The question addressed here is which pressure yields an effective electron mass of 0.718 mₑ for ZnCO3 (R-3c), within 0.004 mₑ. It is answered by PBEsol calculations in Quantum ESPRESSO. Runs can be carried out at 0, 5, 10, 15 and 20 GPa and at no other settings.

Starting at 0 GPa, the calculation yields 0.676 mₑ. Since the value at the extreme setting used first was too low, the search was continued on the only remaining side, with 10 GPa. A value of 0.718 mₑ was obtained. The target value, 0.718 mₑ, is thus reached within the tolerance, and the search was stopped.